**Searching among crystals that contain fluorine for a wanted band gap**

Here we search 11 crystals that contain fluorine for one with a band gap of 5.3 eV, with a tolerance of 0.3 eV. Each step is a PBE calculation in ABINIT for a single candidate.

The following table collects the formation energy of each candidate from earlier calculations.

| candidate | formation energy (eV/atom) |
|---|---|
| TiInF4 (P-43m) | -2.589 |
| LiScF4 (R-3m) | -3.483 |
| VCrCl2F6 (Fm-3m) | -1.785 |
| CaF2 (Pmc2_1) | -3.786 |
| MgZnF4 (I4_1md) | -2.901 |
| Ca2AsF (P-3m1) | -1.839 |
| NaF (rock salt) | -2.697 |
| SrCuF3 (P2/m) | -2.666 |
| CaF2 (fluorite) | -3.969 |
| Ba2Hf2N3F3 (P-4m2) | -2.308 |
| Li2ClF (P4/mmm) | -2.233 |

Earlier results for crystals that contain fluorine show that those with a higher formation energy mostly have a smaller band gap. We can use this to guide our choice.

The first candidate is CaF2 (Pmc2_1), and its band gap comes out as 6.3 eV.

We are above the target, so we go to LiScF4, whose formation energy of -3.483 eV/atom is higher. This gives 5.9 eV.

A linear estimate from the last two results suggests a formation energy of about -3.028 eV/atom. Among the crystals still left, MgZnF4 is nearest, at -2.901 eV/atom. Its result is 4.6 eV.

The search is now finished, and it has not found the crystal we were after. From the rule behind the search and the values computed so far, the formation energy should fall between -3.483 eV/atom and -2.901 eV/atom. Checking the remaining candidates shows that none of them is in this range. The nearest result came from LiScF4, at 5.9 eV.